**Finding the share of Sn replaced by Ge at which Si3Sn3N8 (Pm) reaches a target lattice parameter b**

The lattice parameter b of Si3Sn3N8 (Pm) is to reach 3.08 Å, within 0.01 Å, by a suitable choice of share of Sn replaced by Ge. Calculations with LDA in SIESTA 5.4.2 find it. Runs are possible only at 0, 33.3, 66.7 and 100 %.

The first run, at 100 %, gives 2.98 Å. Since the first run sat at the end of the range and came out too low, the search can move in one direction only. Step: 66.7 %, giving 3.03 Å. The last two runs, joined by a straight line, meet the target at about 33 %. At 33.3 %, the nearest setting, the result is 3.09 Å. Close enough to 3.08 Å, within the tolerance. Done.